## A target volume per atom among crystals of space group P4/mmm

A volume per atom of 40.8 Å³, within 0.9 Å³, is the target for a search among 10 crystals of space group P4/mmm. Each candidate is calculated in turn with PBE in VASP 6.6.1.

Known values of mean atomic mass for all candidates are given in the following table.

| candidate | mean atomic mass (u) |
|---|---|
| La2Y2O | 94 |
| Ge3SbSe | 84 |
| Al2SiF2 | 24 |
| RbZnOs | 114 |
| LiBBr4 | 56 |
| IrS | 112 |
| IrB3 | 56 |
| Y2ZnB4 | 41 |
| CaZr2N2 | 50 |
| Co2Si | 49 |

The choice is guided by earlier results for crystals of space group P4/mmm, in which a higher mean atomic mass mostly came with a larger volume per atom. Calculation of the first candidate, Ge3SbSe, yields 26.9 Å³. As the last value lies below the target, IrS, with a higher mean atomic mass of 112 u, follows. It yields 14.2 Å³. A step away from the target is seen for IrS, against the rule of thumb. The mean atomic mass is thus not all that matters. The search is resumed. A higher mean atomic mass is sought because the last value is too low. The candidate RbZnOs (114 u) is taken and gives 41.4 Å³. This crystal is therefore the one sought, and the search ends after three runs.